Band gap of Si3N4 (Fd-3m) as a function of share of Si replaced by Ge

Target: a band gap of 2.66 eV for Si3N4 (Fd-3m), to within 0.07 eV. Variable: share of Si replaced by Ge. Calculations: MS2, GPAW. The calculations used structures previously relaxed with PBEsol. Calculations are available only at 0, 33.3, 66.7, 83.3 and 100 %.

The search begins at 0 % with a result of 3.82 eV. The value from the first run, taken at the outermost setting, was too high. This left one side of the range open, and 33.3 % was tried next, with the result 3.61 eV. The target has not yet been reached in this direction. At 83.3 %, further on, the value is 2.50 eV. With the target between the values at 33.3 % and 83.3 %, the next setting is 66.7 %, giving 2.70 eV. This is within the tolerance of the target, and the search ends.